The question here is which of 11 crystals of space group R3m has a volume per atom of 25.966 Å³, to within 0.500 Å³. I calculated the volume per atom of the candidates one after another with PET-MAD-S 1.6, using UPET.

The candidates and their known mean atomic masses are shown in the table below.

\begin{tabular}{lr}
\hline
candidate & mean atomic mass (u) \\
\hline
Cd2TeSe & 107.85 \\
AlCu2Ag2 & 73.96 \\
Zn4CdSeS4 & 58.11 \\
ZnS & 48.72 \\
HgPtAs2 & 136.38 \\
CdHg4S5 & 107.51 \\
Si6GePb3 & 86.27 \\
ZnAlInS4 & 47.92 \\
TaSiGe2 & 88.57 \\
GaIn6Sb7 & 115.07 \\
InBBiAs & 102.38 \\
\hline
\end{tabular}

I chose candidates using a trend seen in earlier results for crystals of space group R3m: those with a higher mean atomic mass mostly also have a larger volume per atom.

The first candidate was GaIn6Sb7, for which I obtained a volume per atom of 34.130 Å³. Since the result is above the target, the next candidate was AlCu2Ag2, with a lower mean atomic mass of 73.96 u. This gave 14.728 Å³. Drawing a straight line through the two most recent points, I expect the target at a mean atomic mass of roughly 97.77 u. I therefore calculated InBBiAs, whose mean atomic mass of 102.38 u is the closest left, and obtained 24.559 Å³. A linear estimate from the last two results places the target near a mean atomic mass of 106.45 u. The nearest remaining candidate is CdHg4S5, with 107.51 u, which gave 25.999 Å³. The crystal thus meets the criterion, and the search was complete after four runs.